### Finding the biaxial strain in the (010) plane at which Ni2PdPtSi4 (Pm) reaches a given volume per atom

The question was which biaxial strain in the (010) plane gave Ni2PdPtSi4 (Pm) a volume per atom of 13.17 Å³, within 0.02 Å³. It was answered with calculations using PBEsol in VASP 6.6.1. The set of settings at which runs could be made was restricted to -2, -1, 0, +1 and +2 %.

The search began at 0 %, which gave 13.32 Å³. Because stretching a crystal usually gives it more volume, a result that was too high indicated which side to search next. The workflow ran -2 % and obtained 13.13 Å³. Because the target lay between the results for -2 % and 0 %, the search continued at -1 %. This gave 13.23 Å³. The workflow stopped without success. Neither -2 % nor -1 %, adjacent among the available settings, gave a result within the tolerance, although the target of 13.17 Å³ lay between them. -2 % was the closer, giving 13.13 Å³. A linear estimate put the matching setting at about -1.6 %.